The aim is to find the number of layers at which the minimum direct gap of GeSe (Pnma) comes to 1.25 eV, within 0.01 eV. Calculations with r2SCAN+rVV10 in VASP are used for this. The crystal structures had been relaxed beforehand with a different method, rVV10. Runs can be carried out at the following settings only: 1, 2, 3 and 4 layers.

The first run, at 2 layers, gives 1.29 eV.

As the value is above the target and one run cannot show the direction, the next run is at 4 layers. The result is 1.22 eV.

The target lies between the results at 2 layers and 4 layers, so the next run is at 3 layers, between the two. It gives 1.25 eV.

This value meets the tolerance, and no further runs are needed.